Using Quantum ESPRESSO with PBE+D3(BJ), runs for ZnSiN2 (P-6m2) at different values of pressure are made until the lattice parameter a comes within 0.0010 Å of 3.1162 Å. Of all possible settings, only 0, 1.5, 3 and 6 GPa can be used in a run.

First run at 3 GPa: 3.1280 Å.

Result too high at this point. It is known that pressure usually shortens the lattice parameters. Following that, 6 GPa was tried and gave 3.1158 Å.

That is within tolerance, so the search stops here.